A chosen minimum direct gap sought among sheets that contain selenium

It was to be found which of 12 sheets that contain selenium reaches a minimum direct gap of 1.302 eV, within 0.060 eV. For this, the candidates were calculated one at a time with PBE+D3(BJ), using CP2K.

Earlier calculations have already provided the mean nearest-neighbour distance of every candidate. These values are listed here:

\begin{tabular}{lrr}
\hline
candidate & form & mean nearest-neighbour distance (Å) \\
\hline
Sn3Se2S4 & single layer & 2.6283 \\
GaSe & 3 layers & 2.4656 \\
BiSb3Te2Se4 & 2 layers & 2.8669 \\
GeSn2Se6 & single layer & 2.6526 \\
BiSbTe2Se & 3 layers & 3.0171 \\
Al8Te2Se5S & single layer & 2.4595 \\
Bi2Se3 & single layer & 2.9141 \\
InSb3Se6 & single layer & 2.7879 \\
Sn2SeS3 & 2 layers & 2.6304 \\
GeSnSe4 & single layer & 2.6261 \\
Ga2SeS & 2 layers & 2.4169 \\
In2TeSe & single layer & 2.7624 \\
\hline
\end{tabular}

The candidates were chosen with the help of earlier results for sheets that contain selenium, in which a larger mean nearest-neighbour distance mostly goes together with a smaller minimum direct gap. The first candidate taken was Al8Te2Se5S, and its minimum direct gap came out as 1.837 eV. Too high a result was obtained, and the next candidate, GeSn2Se6, was picked for its larger mean nearest-neighbour distance of 2.6526 Å. Its result is 0.354 eV. A straight line through the last two results puts the target at a mean nearest-neighbour distance of about 2.5292 Å. Of the candidates left, GaSe comes nearest (2.4656 Å), and it gave 1.308 eV. This crystal is therefore the one that was looked for, and the search was ended there.